**Finding a crystal with a wanted bulk modulus among crystals of space group P-6**

The question here is which of 10 crystals of space group P-6 has a bulk modulus of 149.1 GPa, within 6.0 GPa. The bulk modulus is calculated one candidate at a time with SevenNet-l3i5 in SevenNet.

For each candidate, the formation energy has been calculated before, and the values are given in the table below.

```
candidate	formation energy (eV/atom)
Mn3Ni3BiP2	-0.283
HfCrN2	-0.944
Ta2NbN3	-1.156
Fe3Rh3Si2Ge	-0.450
NbMoN2	-0.739
HfTiO2	-2.491
Na3Ga2In3N6	0.149
Al3P3N8	-0.780
Nb3Al3N8	-0.943
Mn3Ni3SbP2	-0.406
```

For crystals of space group P-6, previous calculations suggest that a higher formation energy usually goes together with a smaller value of the bulk modulus. The search made use of this trend. Starting with NbMoN2, the bulk modulus comes out as 320.3 GPa. Since the result is above the target, a crystal with a higher formation energy is chosen next. This is Mn3Ni3BiP2, whose formation energy is -0.283 eV/atom, and it gives 104.9 GPa. A linear estimate points to a formation energy of about -0.377 eV/atom. Among the remaining crystals, Mn3Ni3SbP2 is closest (-0.406 eV/atom). For it, 150.1 GPa is found. This is within the tolerance of the target, so this crystal is the one that was looked for.